At what number of layers does HfSe2 (CdI2 type) have an electron affinity of 5.237 eV, within 0.007 eV? Calculations with LDA in GPAW answer this. Calculations are available only at the following settings: 1, 2, 3 and 4 layers.

A first calculation at 2 layers returns 5.319 eV. Since one run cannot show the direction, a second is made at 3 layers after this high value. It returns 5.361 eV. The last step went the wrong way, so the next run is on the other side, at 1 layer. It gives 5.241 eV. That result meets the target of 5.237 eV within the tolerance, so no further runs are needed.

For reference, the runs appear here in the order in which they were made.

```
layers  electron affinity (eV)
2                        5.319
3                        5.361
1                        5.241
```